Target for this search: a density of 5.54 g/cm³ for GeC (zinc blende), within 0.01 g/cm³, set by choosing the biaxial strain in the (001) plane. The runs are done with PET-OMat-S in UPET 0.3.1. Runs are possible only at the following settings: 0, +1, +2 and +3 %.

The search begins at 0 %, which gives 5.76 g/cm³. The value so far is too high. Because stretching a crystal usually lowers its density, the next run uses +2 %, which gives 5.61 g/cm³. The linear estimate through the last two points is about +2.9 %. At +3 %, the nearest setting available, the result is 5.54 g/cm³. With this result inside the tolerance, no further runs are needed.

For reference, all runs carried out so far are collected here in the order they were made.

\begin{tabular}{lr}
\hline
strain (\%) & density (g/cm³) \\
\hline
0 & 5.76 \\
2 & 5.61 \\
3 & 5.54 \\
\hline
\end{tabular}